Among 10 crystals that contain tantalum, we want one whose Debye temperature comes to 329.4 K, within 8.0 K. Calculations run one candidate at a time with MACE-MPA-0 in MACE.

Below is the volume per atom of each candidate, as found in earlier calculations.

| candidate | structure | volume per atom (Å³) |
|---|---|---|
| TaMo2N3 | R32 | 10.27 |
| TaMo | Cmmm | 16.81 |
| Ta2V2CN3 | Fmm2 | 10.06 |
| CaTa2O6 | P4_2/mnm | 12.96 |
| TiTaGe2 | R-3m | 17.30 |
| ZrTa2N3 | C2/m | 11.43 |
| Ta2CuAu | Pmmm | 16.25 |
| TaW7 | Im-3m | 16.27 |
| TiTaSi2 | Immm | 15.10 |
| TiTaAl3Co3 | R-3m | 13.55 |

Earlier results for crystals that contain tantalum show that those with a larger volume per atom mostly have a lower Debye temperature, which helps choose where to look next.

1. To start, we calculate TaMo2N3 and get 590.5 K.
2. The result is too high, so the next volume per atom should be larger. TiTaGe2 has 17.30 Å³. It gives 334.9 K.

So this is the one, and no further candidates need checking.